Determination of the biaxial strain in the (0001) plane at which Ag2BrCl (R-3m) attains a prescribed volume per atom

The following question is considered: at which biaxial strain in the (0001) plane is a volume per atom of 23.60 Å³ obtained for Ag2BrCl (R-3m), within 0.04 Å³? It is answered by calculations with PBE in VASP. The settings open to calculation are restricted to -3, -1.5, 0, +1.5 and +3 %.

The first run, at -1.5 %, gives 23.24 Å³.

Because the current result is too low and stretching a crystal usually gives it more volume, the search proceeds to +1.5 %. The value found there is 23.62 Å³.

This value lies within the tolerance of the target, so the search is concluded after two runs.